## Films that contain silicon: looking for a chosen work function

The aim is a crystal with a work function of 4.6 eV, within 0.1 eV, chosen from 9 films that contain silicon. Candidates are calculated one by one with r2SCAN in the unnamed code.

Earlier calculations give me the mean nearest-neighbour distance for each candidate, as follows.

| candidate | crystal structure | film | mean nearest-neighbour distance (Å) |
|---|---|---|---|
| SiC(11-20) | R3m | 7.7 Å | 1.75 |
| MoSiGe(110) | I4mm | 6.9 Å | 2.56 |
| ZrTiSi2Ge2(110) | F222 | 4.4 Å | 2.55 |
| Si3C(11-20) | R3m | 13.2 Å | 2.00 |
| NbSi2(11-20) | P6_422 | 6.4 Å | 2.54 |
| LaRhSi3(100) | I4mm | 12.7 Å | 2.52 |
| BaSi2(11-20) | CdI2 type | 4.1 Å | 2.68 |
| HfVSi4(010) | Amm2 | 3.6 Å | 2.41 |
| Ni3PtSi4(001) | – | 11 Å, Pt at the surface | 2.28 |

For films that contain silicon, I know from earlier results that the work function mostly falls as the mean nearest-neighbour distance rises. Where I need a smaller work function, I pick a candidate whose mean nearest-neighbour distance is larger.

1. To begin, I calculate SiC(11-20) and obtain a work function of 4.9 eV.
2. Too high, then. I move to Ni3PtSi4(001), whose mean nearest-neighbour distance is larger at 2.28 Å, and get 4.7 eV.

This is near enough to 4.6 eV, and I take this crystal as the one sought.